Which biaxial strain in the (111) plane gives Mn4N (Pm-3m) a density of 7.87 g/cm³ within 0.02 g/cm³? Runs with PBEsol in the unnamed plane-wave code answer this. Only the settings -2.4, -1.2, 0 and +1.2 % are available for runs.

Run 1 at 0 %: 7.76 g/cm³. The result is too low, and stretching a crystal usually lowers its density. The search therefore continues with -1.2 %, giving 7.87 g/cm³. That matches 7.87 g/cm³ within tolerance, and the search stops here, after two runs.